**Volume per atom of Y2Sc2GaN5 (R3m) as a function of biaxial strain in the (0001) plane, and where it meets the target**

The question here is at which biaxial strain in the (0001) plane the volume per atom of Y2Sc2GaN5 (R3m) reaches 12.333 Å³, within 0.030 Å³. I answered it with SevenNet-l3i5 calculations in SevenNet. I should say that runs are possible at -3, -2, -1 and 0 % and at nothing in between.

At 0 %, the first calculation gave 12.510 Å³.

Up to now the value is too high. It is known that stretching a crystal usually gives it more volume. Following that, the search moves on to −2 %, where the result is 12.161 Å³.

Drawing a straight line through the last two results puts the target at roughly −1.0 %. The closest setting I could use was −1 %, and it gave 12.337 Å³.

That meets the target within the tolerance, so there was no need to go further. In all, the search used three runs.

The runs described so far are listed below in the order they were made.

| strain (%) | volume per atom (Å³) |
|---|---|
| 0 | 12.510 |
| −2 | 12.161 |
| −1 | 12.337 |